Among 12 crystals of three elements, we look for one whose minimum direct gap lies within 0.100 eV of 0.836 eV. The calculations use VASP at the rSCAN level, one candidate at a time. Before these calculations, all structures had been relaxed with PBE.

Each candidate's mean atomic mass has already been determined and is shown in the following table.

```
candidate  structure  mean atomic mass (u)
LaNbO4         P-4m2                  49.3
HfSiC2          P3m1                  57.6
BaAg2Se2       P-3m1                 102.2
NaScO2      I4_1/amd                  25.0
InAlSb2          R3m                  96.3
ZrTi3O8        P-4m2                  30.2
Cd7SeS6          R3m                  75.6
ScInN2         P-3m1                  46.9
CdPbTe2       Pmn2_1                 143.7
ScGaN2          P3m1                  35.7
CaSO4         Pmn2_1                  22.7
Sc2CO            R3m                  29.5
```

The choice of candidate is guided by earlier results for crystals of three elements: in these, the mean atomic mass and minimum direct gap mostly move in opposite directions, so a higher mean atomic mass points to a smaller minimum direct gap.

1. The search starts with NaScO2. Its minimum direct gap comes out at 4.006 eV.
2. As the value exceeds the target, a crystal with a higher mean atomic mass is chosen next. This is InAlSb2, at 96.3 u, and the result is 0.604 eV.
3. The last result is short of the target, so the search moves to Cd7SeS6, which has a lower mean atomic mass (75.6 u). It returns 1.066 eV.

After three runs, the workflow stops without finding a suitable crystal. The rule that guided the search, taken together with the values obtained, places the required mean atomic mass between 75.6 u and 96.3 u. No untried candidate lies within that interval. The nearest value came from Cd7SeS6, with 1.066 eV.